**Locating a desired maximum zone-centre phonon frequency without LO shift among crystals of space group P6_3/mmc**

Here the aim was a maximum zone-centre phonon frequency without LO shift of 763 cm⁻¹, within 10 cm⁻¹, among 11 crystals of space group P6_3/mmc. Each candidate was calculated in turn at the optB88-vdW level in CP2K.

As a starting point, the following table gives the volume per atom of each candidate from earlier calculations.

```
candidate  volume per atom (Å³)
MoSe2                     21.63
MoS2                      18.52
Rb3Sb                     48.86
LiTaTe2                   23.20
AlAuO2                    11.44
TaS2                      19.68
WTe2                      27.16
Ge                        24.23
MoTe2                     27.21
K3Sb                      42.33
WSe2                      21.32
```

For crystals of space group P6_3/mmc, earlier results indicate that the maximum zone-centre phonon frequency without LO shift is mostly lower where the volume per atom is larger. This served as a guide in the search.

1. We began with WSe2, whose maximum zone-centre phonon frequency without LO shift comes out as 296 cm⁻¹.
2. Next, MoS2 was chosen for its smaller volume per atom of 18.52 Å³, since the previous value was too low. It yields 452 cm⁻¹.
3. Following the linear estimate of about 12.94 Å³ for the volume per atom, the next candidate was AlAuO2 (11.44 Å³), which yields 762 cm⁻¹.

Accordingly, this is the crystal being sought, found after three runs.